# Search over strain along [11-20] under uniaxial stress for a target band gap in Al8Sb4AsP3 (R3m)

For Al8Sb4AsP3 (R3m), the goal is a band gap of 1.00 eV within 0.01 eV, and the strain along [11-20] under uniaxial stress that gives it is sought through GLLB-SC calculations in GPAW. All calculations start from structures previously relaxed with PBEsol. Only the settings 0, +1, +2 and +3 % were available for the runs.

With the setting at 0 %, the first result is 1.11 eV.

A value above the target came from the very first run, which used an extreme setting. Only the settings on the opposite side are left, and +2 % is tried next, giving 1.00 eV.

That result lies close enough to 1.00 eV, so no further run is needed.